At what strain along [001] under uniaxial stress does the uniaxial stress of Ni3PtSi4 (Pm) equal 1.7 GPa to within 0.4 GPa? This is determined by PBEsol calculations in the unnamed code. Runs can be performed at -2.4, -1.2, +1.2 and +2.4 %, and at no other setting.

At −1.2 % the calculation yields −1.9 GPa. The setting +1.2 % is chosen next, since the value so far is too low and more stretching needs more tensile stress. The calculation at +1.2 % gives 1.9 GPa. The result lies within the tolerance, so the search ends here. By interpolation, the setting for exactly 1.7 GPa is about +1.07 %.